Among 12 crystals of space group Cm, which one has a band gap of 1.732 eV (within 0.080 eV)? We compute candidates singly with PBE in CP2K 2026.2. All structures were relaxed with r2SCAN before these calculations.

The candidates and their known mean atomic masses:

| candidate | mean atomic mass (u) |
|---|---|
| HfTi2VO8 | 37.8 |
| Y2Sc2ZrHfO10 | 43.6 |
| TiNb2WO8 | 45.5 |
| Hf5SN5O | 84.2 |
| TaNb2N3 | 68.1 |
| ZrTi2VO8 | 30.5 |
| In6SbAs3P2 | 91.4 |
| Al2GaInSe6 | 71.2 |
| Si5SnC6 | 27.6 |
| MgZnO2 | 30.4 |
| MgZnCdO3 | 41.7 |
| Ta3Nb4VC6N2 | 66.6 |

We let earlier results guide the choice: for crystals of space group Cm, the band gap is mostly smaller where the mean atomic mass is higher. We start with In6SbAs3P2, which gives 0.000 eV. Too low, so we turn to a lower mean atomic mass and pick Ta3Nb4VC6N2 (66.6 u). The result is 0.000 eV. We need a lower mean atomic mass and take HfTi2VO8, with 37.8 u. It returns 0.440 eV. The value lies below the target, so the next candidate has a lower mean atomic mass: Si5SnC6 at 27.6 u, giving 2.113 eV. Fitting a straight line to the last two results places the target at a mean atomic mass of about 29.9 u. MgZnO2, at 30.4 u, is the closest of those left, and its result is 1.785 eV. With this the target 1.732 eV is reached, and this crystal is our answer. The search uses five runs.